**Searching films with (001) faces that contain sulfur for one with the wanted work function**

To find which of 12 films with (001) faces that contain sulfur has a work function within 0.060 eV of 4.670 eV, I calculated the candidates in turn with PBEsol, using VASP 6.6.1.

Earlier calculations give the mean nearest-neighbour distance for each candidate, as follows:

| candidate | crystal structure | film | mean nearest-neighbour distance (Å) |
|---|---|---|---|
| CuAsS(001) | Pnma | 10.7 Å | 2.217 |
| Ni3SeS2(001) | – | 14 Å, Se at the surface | 2.247 |
| Ni3S2O(001) | – | 14 Å, O at the surface | 2.089 |
| Mn3Fe2S5(001) | – | 12 Å, Fe at the surface | 2.360 |
| PtSnS(001) | P2_13 | 12.2 Å | 2.440 |
| ScIn2S3(001) | – | 8 Å, In at the surface | 2.613 |
| VS(001) | Pnma | 5.7 Å | 2.291 |
| OsSbS(001) | P2_1/c | 11.6 Å | 2.381 |
| NiS(001) | rock salt | 11.6 Å | 2.229 |
| NbS2(001) | I4_1/amd | 11.9 Å | 2.391 |
| ScSn2S3(001) | – | 8 Å, Sn at the surface | 2.642 |
| YScS2(001) | – | 11 Å, Sc at the surface | 2.607 |

From what we already know about films with (001) faces that contain sulfur, a smaller work function usually comes with a larger mean nearest-neighbour distance. That guided the next pick.

I began with Ni3S2O(001) and found a work function of 5.499 eV. That was too high. I tried VS(001) next, with a mean nearest-neighbour distance of 2.291 Å, which is larger, and found 4.528 eV. A linear estimate from the two latest results gives a mean nearest-neighbour distance near 2.261 Å. I picked Ni3SeS2(001), whose mean nearest-neighbour distance of 2.247 Å is closest, and found 4.657 eV. That makes this the crystal I was after, matching 4.670 eV closely enough.